Selection of a crystal from crystals that contain magnesium by its formation energy

We search among 12 crystals that contain magnesium for a crystal with a formation energy of −2.07 eV/atom, within 0.10 eV/atom. We calculate the formation energy for one candidate at a time with PBE+U in VASP 6.6.1.

All candidates come with a known mean atomic mass, given in the following table.

| candidate | structure | mean atomic mass (u) |
|---|---|---|
| MgFeGeO4 | Pnma | 30.97 |
| Pr2Eu2Mg7Ge6 | C2/m | 70.10 |
| Eu4LuMg24 | I-43m | 47.11 |
| Eu6Mg5C | R-3c | 87.11 |
| Mg2V2NiO8 | Cmce | 25.94 |
| MgV4FeO8 | I-4m2 | 29.42 |
| MgV2Ni2O8 | P2_1/c | 28.58 |
| MgCr4FeO8 | Imm2 | 29.72 |
| Na2MgNiF7 | Imma | 23.81 |
| MgVCoO4 | Pnma | 28.31 |
| MgFe2F8 | I422 | 26.18 |
| Ca2Mg2Fe9O17 | P1 | 30.11 |

The choice follows a trend from earlier results: among crystals that contain magnesium, a higher mean atomic mass mostly comes with a higher formation energy.

Our first calculation, for Eu6Mg5C, gives 0.07 eV/atom.

The result lies above the target, which points to Eu4LuMg24 with its lower mean atomic mass of 47.11 u. It yields −0.03 eV/atom.

Since the result is too high, the next candidate has a lower mean atomic mass. Na2MgNiF7 (23.81 u) gives −2.88 eV/atom.

A linear estimate from the last two results places the target near a mean atomic mass of 30.43 u. The nearest remaining candidate, Ca2Mg2Fe9O17 with 30.11 u, yields −2.08 eV/atom.

The crystal thus meets the target of −2.07 eV/atom, and no further candidate is needed.